### Value of share of N replaced by P giving a required gap between filled and empty levels for Ge2N2O (Cmc2_1)

Runs with PBEsol in the unnamed plane-wave code determine at which share of N replaced by P the gap between filled and empty levels of Ge2N2O (Cmc2_1) comes to 2.763 eV, within 0.020 eV. The available settings are limited to 0, 4.17, 6.25 and 12.5 %.

At 12.5 % the result is 2.424 eV.

Because the first run, at the end of the range, already came out too low, the search moves to the remaining side and continues with 6.25 %: 2.527 eV.

Going further, to 4.17 %, gives 2.548 eV.

The last step went the right way but not far enough. At 0 % the result is 2.759 eV.

This meets the target within the tolerance. The search ends after four runs.